The density of Zn4CdO5 (Cm) should come to 5.707 g/cm³, within 0.006 g/cm³. Calculations in MACE with MACE-MPA-0 show at which biaxial strain in the (001) plane this happens. Runs are possible only at -1.6, -0.8, 0, +0.8 and +1.6 %.

The first run, at +0.8 %, gives 5.679 g/cm³. With the value too low, the search turns to 0 %, because stretching a crystal usually lowers its density. The run gives 5.708 g/cm³. With this result inside the tolerance, the search ends. It takes two runs in all. The runs, interpolated, place exactly 5.707 g/cm³ at roughly +0.028 %.